For AlPt (P2_13), I look for the pressure that brings the lattice parameter a to 4.9040 Å, with a tolerance of 0.0060 Å. Each run is an EAM calculation in LAMMPS 22 Jul 2025. The settings at which I am able to carry out runs are 0, 3, 6, 9 and 12 GPa.

The first run, at 0 GPa, gives 4.9659 Å. My result is too high at this point. Since pressure usually shortens the lattice parameters, the next setting should be 3 GPa. It gives 4.9337 Å.

A linear estimate based on the last two runs gives about 5.8 GPa. Since 6 GPa is the nearest setting available, I run it and find 4.9049 Å. This result lies within the tolerance of the target value, so no further run is needed.